# A target maximum gap near the Fermi level among tin-doped crystals that contain selenium

Target: a maximum gap near the Fermi level of 1.212 eV, with a tolerance of 0.030 eV, from a pool of 10 tin-doped crystals that contain selenium. We calculate candidates one by one with PBEsol in VASP 6.6.1.

Earlier calculations give the distance to the site's neighbours of each candidate. The table below lists them.

| candidate | crystal structure | defect | mean distance to neighbours (Å) |
|---|---|---|---|
| Ga2HgSe4 | I-4 | Sn-doped, cell of 35 atoms | 2.71 |
| Na3AsSe3 | R3c | Sn-doped, cell of 28 atoms | 2.62 |
| GeSb2Te3Se | – | Sn-doped, sheet, cell of 28 atoms | 3.06 |
| TaCu2AgSe4 | P-42m | Sn-doped, cell of 32 atoms | 2.58 |
| Sc2Sb2Te5Se | Cm | Sn-doped, cell of 30 atoms | 3.29 |
| Bi2Sb2Te5Se | – | Sn-doped, sheet, cell of 20 atoms | 3.04 |
| TaCu3Se3S | R3m | Sn-doped, cell of 32 atoms | 2.54 |
| Sb4Te4SeS | – | Sn-doped, sheet, cell of 20 atoms | 3.04 |
| CdPbSe2 | P6_3mc | Sn-doped, cell of 32 atoms | 2.77 |
| AlCdAsSe | R3m | Sn-doped, cell of 28 atoms | 2.71 |

Among tin-doped crystals that contain selenium, a larger distance to the site's neighbours has mostly gone with a smaller maximum gap near the Fermi level in earlier results. That guides which candidate we try.

We start with Sn-doped CdPbSe2: 0.865 eV. That is too low, so the next pick has a smaller distance to the site's neighbours: Sn-doped TaCu3Se3S, at 2.54 Å. It gives 1.263 eV. Drawing a line through the last two points, the target sits near a distance to the site's neighbours of 2.57 Å. Sn-doped TaCu2AgSe4 comes closest with 2.58 Å and gives 1.192 eV. That is close enough to 1.212 eV. This crystal is the answer, and the search took three runs.